### Setting the net spin moment per atom of Fe2Ni (I4/mmm) through the biaxial strain in the (001) plane

Runs with PBE in VASP are to find the biaxial strain in the (001) plane at which the net spin moment per atom of Fe2Ni (I4/mmm) is 1.828 μB, within 0.005 μB. Only -2, -1, 0, +1 and +2 % are available as settings.

At 0 % the result is 1.891 μB.

Too high. A second run at +2 % shows which way to go. It gives 1.936 μB.

A straight line through the last two results points to about −2.8 %. −2 % is the nearest setting and gives 1.828 μB.

This is within tolerance, and the search ends after three runs.